Calculations with PBEsol, performed in the unnamed code for one candidate at a time, are used to find which of 11 crystals of space group I-42d has an elastic constant C33 of 65.14 GPa to within 5.00 GPa. Earlier calculations provide the mean nearest-neighbour distance for every candidate, as given in the following table.

```
candidate  mean nearest-neighbour distance (Å)
ZnGeSb2                                   2.62
AlInP2                                    2.41
ScAgSe2                                   2.57
ScCuSe2                                   2.45
BePbN2                                    1.89
MgSiN2                                    1.84
In2AsP                                    2.57
ZnGeP2                                    2.34
MgSiP2                                    2.32
ZnGeAs2                                   2.44
AlGaBi2                                   2.74
```

Since earlier results for crystals of space group I-42d show a lower elastic constant C33 mostly where the mean nearest-neighbour distance is larger, the candidates are chosen with this in view.

1. For AlInP2, the first candidate, the elastic constant C33 comes out as 111.35 GPa.
2. Since the result is too high, the search moves to a larger mean nearest-neighbour distance. The candidate ZnGeSb2, whose mean nearest-neighbour distance is 2.62 Å, gives 77.70 GPa.
3. Drawing a straight line through the two most recent results, one expects the target at a mean nearest-neighbour distance of roughly 2.70 Å. Among those left, AlGaBi2 (2.74 Å) is nearest, and its result is 62.12 GPa.

This crystal therefore meets the target of 65.14 GPa, and the search concludes after three runs.